This memo covers a search through 14 crystals of three elements for a Young's modulus of 93 GPa, with a tolerance of 10 GPa. I run PBEsol calculations in VASP on one candidate at a time.

Earlier calculations give the volume per atom for each candidate, as follows.

| candidate | volume per atom (Å³) |
|---|---|
| CrMoC2 (P4/mmm) | 9.44 |
| GaAg2Au (P-6m2) | 16.56 |
| YAlO3 (R-3) | 11.19 |
| B3AsP2 (Cmc2_1) | 12.21 |
| AlRu2Mo (Heusler) | 13.88 |
| BaSr2Hg3 (P-3m1) | 31.55 |
| Y4Se3S (Pm-3m) | 22.38 |
| CdPbP2 (I-42d) | 26.54 |
| Y3PbS4 (Pm-3m) | 21.66 |
| TaCoRu2 (P4/mmm) | 13.45 |
| RbPbI3 (cubic perovskite) | 48.36 |
| Ca2AgPd2 (Immm) | 21.25 |
| Li2CuSb (P6_3/mmc) | 17.65 |
| CdHgS2 (Cm) | 25.16 |

Earlier results for crystals of three elements show that those with a larger volume per atom mostly have a lower Young's modulus. This relation guides the choice among the candidates.

I began with RbPbI3. Its Young's modulus comes out as 18 GPa.

Since the result is below the target, I picked a crystal with a smaller volume per atom: BaSr2Hg3, at 31.55 Å³. It gives 42 GPa.

The value lies below the target, which points to a smaller volume per atom. The next candidate is CdPbP2, with 26.54 Å³, and it yields 66 GPa.

Linear estimate from the last two results: a volume per atom of about 20.90 Å³. Nearest remaining candidate: Ca2AgPd2, with 21.25 Å³. Result: 70 GPa.

Below the target, so next comes GaAg2Au, whose volume per atom is smaller at 16.56 Å³. It gives 90 GPa.

This crystal meets the criterion, so I stopped after five runs.